**Search over pressure for a specified Fermi velocity of Sn (Pm-3m)**

The task is to find the pressure at which the Fermi velocity of Sn (Pm-3m) reaches 14.326 ×10⁵ m/s, to within 0.040 ×10⁵ m/s. Calculations with revPBE in PySCF are used to answer it. Before these calculations, all structures had been relaxed using PBEsol. Calculations can only be run at the following settings: 0, 2, 4 and 8 GPa.

We began at 0 GPa, which gives 13.633 ×10⁵ m/s. Because the first setting was at the edge of the range and its value was too low, the remaining settings all lie in one direction. 2 GPa follows and returns 13.851 ×10⁵ m/s. A straight line through the last two runs reaches the target at about 6.4 GPa. The nearest available setting is 8 GPa, which gives 14.347 ×10⁵ m/s. The result is within tolerance of the target of 14.326 ×10⁵ m/s, and the search closes here.

A complete record of the runs, in order of execution, is given in the table below.

```
pressure (GPa)  mean Fermi velocity (×10⁵ m/s)
0                                       13.633
2                                       13.851
8                                       14.347
```